We ask at which biaxial strain in the (0001) plane the mean nearest-neighbour distance of WN (wurtzite) reaches 1.9961 Å, within 0.0009 Å. We answer this with PBEsol calculations in VASP 6.6.1. Calculations are available only at -3.6, -2.4, -1.2 and 0 %.

Our first run uses -3.6 % and returns 2.0090 Å. A value that is too high results from the first, extreme setting. Only the settings on one side stay in play. -2.4 % follows and gives 2.0034 Å. Fitting a straight line to the last two points gives roughly -0.8 %. The nearest setting we can use is -1.2 %. It returns 1.9967 Å. This agrees with the target within the tolerance, and the search ends.